# Tuning the density of Al (fcc) by share of Al replaced by In

The question here is at which share of Al replaced by In the density of Al (fcc) comes within 0.20 g/cm³ of 4.35 g/cm³. I answered it with rSCAN calculations in VASP 6.6.1. I can only run the calculation at the following settings: 0, 25, 50, 75 and 100 %.

A first calculation at 0 % gives 2.81 g/cm³. At the extreme setting used first, the result was too low. I therefore turned to the remaining side and ran 50 %, which gives 5.49 g/cm³. A straight line through the two latest runs points to about 29 %. The nearest available setting is 25 %, where I obtained 4.40 g/cm³. With 4.40 g/cm³ at 25 %, the target is met after three runs.